Calculations with PBE in the unnamed code locate the shear strain ε_xy that brings the minimum direct gap of BaZrO3 (cubic perovskite) to 3.30 eV, within 0.01 eV. The computed data cover only the settings 0, +0.33, +0.67, +1, +1.33 and +1.67 %.

The first run, at 0 %, gives 3.40 eV.

Since the result at the extreme setting was already too high, the search continues on the one remaining side with +1 %, which gives 3.30 eV. The result matches the target of 3.30 eV within the tolerance, so the search ends after two runs.